## Matching a target volume per atom within a set of crystals of space group C2/m

Here the aim was a volume per atom of 23.7 Å³, within 0.7 Å³, among 12 crystals of space group C2/m. Each candidate was calculated in turn at the PBEsol level in GPAW. Each candidate's mean atomic mass, known in advance, appears in the table below.

| candidate | mean atomic mass (u) |
|---|---|
| AlGaTe3 | 95.9 |
| ZrTiC2 | 40.8 |
| Li3Al2Sb2 | 45.5 |
| WMo2N3 | 69.6 |
| In2P3 | 64.5 |
| SiGe | 50.4 |
| Cd3SnTe2Se2 | 108.6 |
| AlInCu2O4 | 41.6 |
| TiO | 31.9 |
| Li3Al2Bi2 | 70.4 |
| Au3SnBi2 | 187.9 |
| BiTeS | 122.9 |

For crystals of space group C2/m, earlier results indicate that the volume per atom is mostly larger where the mean atomic mass is higher. This served as a guide in the search. For Li3Al2Sb2, the first candidate, the calculated volume per atom is 20.8 Å³. The result falls short of the target. Moving to a higher mean atomic mass, we calculated WMo2N3 (69.6 u) and obtained 9.8 Å³. The result for WMo2N3 moved away from the target, contrary to the rule of thumb, so the mean atomic mass is evidently not the only factor. The search continues. Being too low, the value calls for a higher mean atomic mass. For Au3SnBi2, with 187.9 u, the result is 23.5 Å³. Since its value matches the target of 23.7 Å³ within the tolerance, this crystal is the one that was looked for.